At which thickness of a film with (001) faces does the mean nearest-neighbour distance of TiO2 (I4_1/amd) reach 1.9338 Å, within 0.0006 Å? This is answered here by calculations with PBE in Quantum ESPRESSO. For reference, the available settings are 4.9, 7.3, 9.7 and 12.1 Å, and no others.

Starting at 7.3 Å, the calculation gives 1.9434 Å. Since the result is too high and the direction is not yet known, the next run is at 12.1 Å. It yields 1.9457 Å. The value moved away from the target. We therefore turn to 4.9 Å, on the other side, which gives 1.9335 Å. That is close enough to the target of 1.9338 Å, and the search stops here.

For reference, the runs above are collected below in the order they were made.

| thickness (Å) | mean nearest-neighbour distance (Å) |
|---|---|
| 7.3 | 1.9434 |
| 12.1 | 1.9457 |
| 4.9 | 1.9335 |